To find which of 15 crystals that contain tin reaches a band gap of 6.0 eV within 0.2 eV, calculations with GLLB-SC in GPAW 26.7.0 are made candidate by candidate. The structures used here had been relaxed beforehand with PBEsol. Listed below is the mean atomic mass of every candidate, which is known in advance.

| candidate | structure | mean atomic mass (u) |
|---|---|---|
| SnPbTeSe | R3m | 133.12 |
| HfSn3O8 | Cmmm | 55.22 |
| ZrSnO4 | I-4m2 | 45.66 |
| CdSnS2 | P3m1 | 73.81 |
| Si7Sn3 | Imm2 | 55.27 |
| Hf2Sn2SeS7 | P1 | 74.82 |
| TiPdSn | half-Heusler | 91.00 |
| Si3Ge3Sn2 | Cm | 67.45 |
| Si3SnC4 | Amm2 | 31.38 |
| Si3SnO8 | C2/m | 27.58 |
| SnC | wurtzite | 65.36 |
| Al2GeSnO6 | R3 | 34.13 |
| Ge3Sn3N8 | R-3m | 49.01 |
| Si4Ge5Sn | Cm | 59.42 |
| Si4GeSnN8 | P1 | 29.70 |

Since earlier results for crystals that contain tin show a higher mean atomic mass mostly going with a smaller band gap, the candidates are chosen accordingly.

First comes SnPbTeSe, with a band gap of 0.4 eV. With the result below the target, Si7Sn3 is chosen for its lower mean atomic mass of 55.27 u. It gives 0.6 eV. The value falls short, so the choice falls on a lower mean atomic mass: Si3SnO8 (27.58 u) yields 6.0 eV. The crystal thus meets the target within the tolerance, and the search ended.